In this protocol the share of Zn replaced by Mg is varied until the Debye temperature of Zn3CdO4 (Amm2), calculated with PBEsol in VASP 6.6.1, matches 303.42 K within 4.00 K. Runs are available at 0, 33.3, 66.7 and 100 % and at no other setting.

At 100 %, the starting point of the search, the result is 394.24 K. With the first run placed at the outermost setting and its result above the target, every remaining candidate lies on one side. The next step is 66.7 %, and it gives 352.17 K. Fitting a straight line to the last two results suggests a setting of about 28 %. The run at 33.3 %, which is closest to this estimate, gives 325.32 K. A linear estimate based on the two latest runs puts the target near 6 %. Running at 0 %, the nearest available setting, we obtain 304.84 K. The target of 303.42 K is thus met within the tolerance, which concludes the search.